# Screening films with (001) faces by their minimum direct gap

Here we search 11 films with (001) faces for one with a minimum direct gap of 1.5 eV, accepting a deviation of 0.2 eV. The calculations, made one candidate at a time, use r2SCAN in VASP. Before we begin, it is helpful to see the mean nearest-neighbour distance of each candidate. The values in the table come from earlier calculations.

| candidate | crystal structure | film | mean nearest-neighbour distance (Å) |
|---|---|---|---|
| GaAs(001) | Pa-3 | 6.9 Å | 2.4234 |
| CsReO4(001) | I4_1/amd | 11.0 Å | 1.9648 |
| RbBSe3(001) | P2_1/c | 8.9 Å | 2.3084 |
| SiN2(001) | Pa-3 | 6.7 Å | 1.5980 |
| CsClO4(001) | F-43m | 16.2 Å | 1.7566 |
| TiO2(001) | Pnma | 13.6 Å | 1.8397 |
| TaNO(001) | P2_1/c | 10.3 Å | 1.9671 |
| KSbS2(001) | C2/c | 14.6 Å | 2.6141 |
| NbInO4(001) | P2/c | 5.1 Å | 1.9070 |
| CaZnF4(001) | I4_1/a | 5.5 Å | 1.9704 |
| SnO2(001) | Fd-3m | 6.7 Å | 2.0642 |

It helps to know a trend seen in earlier results for films with (001) faces: a larger mean nearest-neighbour distance usually comes with a smaller minimum direct gap. We rely on this trend when picking candidates.

1. For the first run we choose SiN2(001), and obtain 3.8 eV.
2. Because this is too high, the next run is for CaZnF4(001), a crystal with a larger mean nearest-neighbour distance (1.9704 Å). It yields 5.8 eV.
3. Contrary to the rule of thumb, CaZnF4(001) moves the result away from the target. We should keep in mind that other factors besides the mean nearest-neighbour distance play a part. We are above the target, so we look for a larger mean nearest-neighbour distance. The choice falls on KSbS2(001), with 2.6141 Å, which gives 1.6 eV.

This is the crystal we were looking for, and the search ends here after three runs.